## The biaxial strain in the (001) plane at which PbTiO3 (P4mm) reaches a target band gap

We look for the biaxial strain in the (001) plane at which the band gap of PbTiO3 (P4mm) reaches 2.478 eV within 0.003 eV, and answer this with PBE+U calculations in SIESTA. For the structures, we rely on a prior relaxation with PBE. Only the settings -2, -1, 0, +1 and +2 % are open to calculation.

Our first run uses +2 % and returns 2.404 eV. A first result below the target at the outermost setting leaves only one direction open. The search therefore turns to 0 % and finds 2.452 eV.

Drawing a straight line through the last two results, we expect the target at about -1.1 %. The nearest setting, -1 %, yields 2.469 eV. We move further in the same direction, to -2 %, since the last step falls short. This yields 2.485 eV. Since -2 % and -1 % are adjacent settings whose results lie on either side of 2.478 eV, and neither lies within the tolerance, the search stops here. It reports -2 % as the closest, with 2.485 eV, and estimates from a straight line that the target corresponds to about -1.6 %.